This page records a search among 12 crystals that contain tellurium for a band gap of 1.5 eV, within 0.1 eV. Each candidate is calculated in turn with HSE06+D3(BJ) in VASP 6.6.1. The calculations were done on structures that had previously been relaxed with r2SCAN. The table below gives the known mean atomic mass of every candidate.

| candidate | structure | mean atomic mass (u) |
|---|---|---|
| ZnHgTeS | P3m1 | 106.4 |
| Cd4TeSeS2 | P3m1 | 90.0 |
| Cd2HgTe3 | Pm | 134.7 |
| Hg4TeSeS2 | P3m1 | 134.1 |
| Mg5TeSeS3 | Imm2 | 42.4 |
| ZnCd4HgTe6 | Pm | 123.4 |
| CaTe4S | Cmcm | 97.1 |
| Zn4TeSe2S | Pmm2 | 72.4 |
| Hg2TeS | P-4m2 | 140.2 |
| Cd5TeSeS3 | Imm2 | 86.5 |
| Mg4TeSeS2 | P3m1 | 46.0 |
| Zn4TeSeS2 | P3m1 | 66.5 |

For crystals that contain tellurium, earlier results indicate that the band gap is mostly smaller when the mean atomic mass is higher. This trend was applied when selecting candidates.

The search is started with Hg2TeS. Its band gap is found to be 0.0 eV. With the result below the target, Cd5TeSeS3 is calculated next, as its mean atomic mass of 86.5 u is lower. This yields 1.4 eV. This crystal matches the target of 1.5 eV within the tolerance and is taken as the result of the search.